## How to pick, from crystals that contain beryllium, a crystal with a chosen mean nearest-neighbour distance

We want to find, among 14 crystals that contain beryllium, a crystal with a mean nearest-neighbour distance of 2.6254 Å, allowing 0.0300 Å either way. The mean nearest-neighbour distance is calculated for one candidate after another with rev-vdW-DF2 in Quantum ESPRESSO 7.5. The table below gives the mean atomic mass of each candidate, which we know beforehand.

```
candidate    structure  mean atomic mass (u)
BePb4Se4S         I4mm                   119
BeSiN2           P-6m2                    16
BeS        zinc blende                    21
BeSe          wurtzite                    44
BeSe         NiAs type                    44
BeSiP2           P-6m2                    25
BeSe             P-3m1                    44
ZrBeTeC            R3m                    60
SrBeF4            Pmmn                    29
BeTe              R-3m                    68
BeS           wurtzite                    21
BeGeTeC            R3m                    55
BeSnTeC            R3m                    67
BePbS2            P3m1                    70
```

A useful pattern from earlier results: among crystals that contain beryllium, a higher mean atomic mass mostly comes with a larger mean nearest-neighbour distance. We will use this as a guide.

First up is BeSnTeC, for which we obtain 2.1113 Å. Since the value falls short, we look for a higher mean atomic mass. BePb4Se4S has 119 u, and its result is 2.6311 Å. This is within the tolerance of the target, so this crystal is the one we were looking for.